Biaxial strain in the (001) plane required for a target mean nearest-neighbour distance in Nb2CN (C2/m)

This section determines the biaxial strain in the (001) plane for which Nb2CN (C2/m) has a mean nearest-neighbour distance of 2.175 Å, with a tolerance of 0.004 Å. The calculations were done with VASP at the PBE level. Calculations are available only at the following settings: -4.5, -3, -1.5 and 0 %.

A first calculation at 0 % yields 2.196 Å. So far the value is too high. It is known that stretching a crystal usually moves its atoms apart. The next setting is therefore −1.5 %, which gives 2.176 Å. The deviation from the target is within the tolerance, which ends the search.